For Ga3In2As5 (C2), we seek the share of As replaced by N at which the lattice parameter a comes to 10.9165 Å within 0.1000 Å, using r2SCAN calculations in the unnamed plane-wave code. Calculations are available only at 0, 40, 60, 80 and 100 %, so the answer must be chosen from these settings.

The search begins at 40 % with a value of 11.9455 Å. The value is above the target. As a single point gives no direction, the next run is at 0 %, which yields 13.0185 Å. A straight line through the last two runs reaches the target near 78 %. The nearest available setting, 80 %, gives 10.9639 Å. This agrees with the target of 10.9165 Å within the tolerance, so the search ends after three runs.